At which biaxial strain in the (010) plane does the volume per atom of ZnCdSeS (Cm) come to 24.2 Å³, within 0.1 Å³? Runs with Stillinger-Weber in LAMMPS 22 Jul 2025 were made to find out. Runs were possible only at the following settings: -3, -1.5, 0, +1.5 and +3 %.

At 0 %, the first run gave 23.8 Å³. The result up to this point was too low, and stretching a crystal usually gives it more volume. The search therefore went on with +3 %, which gave 24.7 Å³. A straight line through the last two runs reached the target at about +1.3 %. The nearest setting available, +1.5 %, gave 24.2 Å³. That met the target of 24.2 Å³ within the tolerance, so the search stopped.

The runs were made in the following order.

| strain (%) | volume per atom (Å³) |
|---|---|
| 0 | 23.8 |
| 3 | 24.7 |
| 1.5 | 24.2 |